Finding the biaxial strain in the (0001) plane that gives MgZn2O3 (P-3m1) a chosen volume per atom

We want to find the biaxial strain in the (0001) plane at which MgZn2O3 (P-3m1) has a volume per atom of 9.8 Å³, give or take 0.1 Å³. To get there we run rigid-ion Morse calculations in LAMMPS. Keep in mind that runs are possible only at 0, +1.5, +3 and +4.5 %, and at no other setting.

First we try 0 %. The result is 9.2 Å³. Here the physics tells us where to go: stretching a crystal usually gives it more volume. Our value is too low, so we step to +1.5 % and get 9.4 Å³.

Putting a straight line through the last two results puts the target at roughly +4.5 %. The closest setting is +4.5 %, and there we get 9.8 Å³. That is within the tolerance, and the search stops after three runs.

To keep track, this is the full list of runs, in the order they were done.

| strain (%) | volume per atom (Å³) |
|---|---|
| 0 | 9.2 |
| 1.5 | 9.4 |
| 4.5 | 9.8 |